Searching among crystals that contain selenium for a target density

The search covers 12 crystals that contain selenium, of which one with a density of 5.408 g/cm³, to within 0.200 g/cm³, is required. Each candidate is calculated individually with LDA in VASP.

The table below gives the mean atomic mass of every candidate, which is known in advance.

```
candidate           mean atomic mass (u)
Zn5TeSe4 (R3m)                      77.0
CoSe (NiAs type)                    69.0
Zn2Cd4Te4SeS (C2)                  100.2
Ga2Se3 (Cc)                         75.3
ZnAl2Se2S2 (Cmm2)                   48.8
Nb2W2Se7S (P3m1)                    94.9
TiSn2Se3S3 (P3m1)                   68.7
MgWSe4 (P2/c)                       87.3
Mg7Te5SeS (Cm)                      65.7
AlCd2AuSe4 (I-42m)                  95.6
GeSe (R3m)                          75.8
ZnHg3Se2S2 (P3m1)                  111.2
```

Among crystals that contain selenium, a higher mean atomic mass has in earlier results mostly gone together with a higher density. The search draws on this tendency. Nb2W2Se7S is calculated first and gives 7.924 g/cm³. This result is too high, so a crystal with a lower mean atomic mass is taken next: TiSn2Se3S3, with a mean atomic mass of 68.7 u. It gives 5.211 g/cm³. With this value, the crystal meets the target of 5.408 g/cm³ and the search is complete after two runs.